**Tuning the mean nearest-neighbour distance of GaInAs2 (R3m) by strain along [0001] under uniaxial stress**

For GaInAs2 (R3m), which strain along [0001] under uniaxial stress gives a mean nearest-neighbour distance of 2.514 Å within 0.001 Å? Calculations with PBEsol in GPAW 26.7.0 decide. The admissible settings are 0, +0.5, +1 and +1.5 %, and no others.

First run, at +1.5 %: 2.518 Å. Result so far: too high. Known relation: stretching a crystal usually moves its atoms apart. Next setting accordingly: +1 %. Value: 2.514 Å. This is within the tolerance, and the search ends.